The aim is the biaxial strain in the (010) plane at which TiNbV2O8 (C2/m) has a volume per atom of 11.147 Å³, to within 0.010 Å³. Calculations use PET-OMat-S in UPET. Only the settings -1, -0.5, 0, +0.5 and +1 % are available for calculation, and no values in between can be run.

The first run, at 0 %, gives 11.084 Å³. It is known that stretching a crystal usually gives it more volume. Because the current value is too low, the next run used +0.5 % and obtained 11.150 Å³. That result is within the tolerance, and the search stops after two runs.